# Search over biaxial strain in the (0001) plane for a set band gap of SiPbN2 (P3m1)

Question: at which biaxial strain in the (0001) plane does the band gap of SiPbN2 (P3m1) reach 1.210 eV, within 0.005 eV? Calculations with r2SCAN+rVV10 in the unnamed plane-wave code are used to find out. We can set up runs at -1, -0.5, 0, +0.5 and +1 % and at no other setting.

First run at 0 %: 1.220 eV. Since the value is too high and the trend is unknown, a test run follows at +0.5 %: 1.241 eV. The result moved the wrong way. At -0.5 %, on the other side, it is 1.196 eV. Between -0.5 % and 0 % the result passes 1.210 eV, yet both miss the tolerance. There is no setting in between. Best available: 0 %, giving 1.220 eV. By a straight line between the two, the target would be reached at roughly -0.21 %.